# Finding the share of Pd replaced by Pt that gives La2Al3Ga3Pd4 (P6/mmm) the lattice parameter c we want

The question here is simple: which share of Pd replaced by Pt gives La2Al3Ga3Pd4 (P6/mmm) a lattice parameter c of 8.459 Å, to within 0.001 Å? We answer it step by step with PBEsol calculations in GPAW 26.7.0. You cannot pick any setting you like, though. A run can be carried out at 0, 25, 50 and 75 % only.

The first run, at 75 %, gives 8.442 Å. As the first run was made at an end of the range and fell short, there is just one direction left to explore. Trying 25 % gives 8.459 Å. This is within the tolerance, so the search ends here.